Finding a crystal with a chosen density among crystals of space group P4mm

Goal: a density of 7.7 g/cm³, within 0.3 g/cm³, among 11 crystals of space group P4mm. Method: PET-OMat-S in UPET 0.3.1, applied to one candidate after another.

The table gives the known mean atomic mass of each candidate:

```
candidate    mean atomic mass (u)
TaAlCoNi                    81.39
TiNbMo2O10                  35.19
V2CdC2                      47.66
Ti2Al3AgRu4                 68.88
TiTaCo3Ru3                  88.60
GaCoCuRu                    73.32
Al3Ni2Cu3                   48.62
ZrInCoAu                   115.49
Co2Cu2SbAs                  73.61
Ta2CrWN2                   104.29
TiCuPtW                    122.58
```

Earlier results on crystals of space group P4mm help here. Where the mean atomic mass is higher, the density is mostly higher. The next candidate is chosen on this basis.

1. Starting with Co2Cu2SbAs, we obtain 8.5 g/cm³.
2. The result is too high. Ti2Al3AgRu4 has a lower mean atomic mass, namely 68.88 u. It comes out at 7.8 g/cm³.

This is the crystal we wanted. No further candidates are needed.